### Finding the pressure that gives InTlSe2 (I4/mcm) a chosen change in volume per atom

The question is which pressure brings the change in volume per atom of InTlSe2 (I4/mcm) to -13.7 %, within 0.4 %. Runs with PET-OMAD-S in UPET are used to find it. Only the settings 1.5, 3, 4.5 and 6 GPa are accessible in the calculations.

A first calculation is made at 4.5 GPa. It yields -11.0 %.
The result lies above the target. To find the direction, a second run follows at 6 GPa, giving -13.5 %.
This result lies within the tolerance, so the search ends here.